### Share of Se replaced by S required for a target lattice parameter c of SiSe2 (Ibam)

The share of Se replaced by S is sought at which SiSe2 (Ibam) has a lattice parameter c of 5.72 Å within 0.02 Å. Each run is a PBE+D3(BJ) calculation in GPAW. Settings other than 0, 25, 50, 75 and 100 % are not available.

The first run, at 75 %, gives 5.60 Å. The result falls short of the target, and one run cannot show the way, so a run at 50 % follows. It yields 5.67 Å. The last two runs, joined by a straight line, reach the target at about 32 %. The run at 25 %, the nearest setting, yields 5.75 Å. No setting meets the tolerance. The target 5.72 Å lies between the results for 25 % and 50 %, but neither is close enough. The nearest is 25 %, with 5.75 Å. Linear interpolation reaches the target at about 34 %.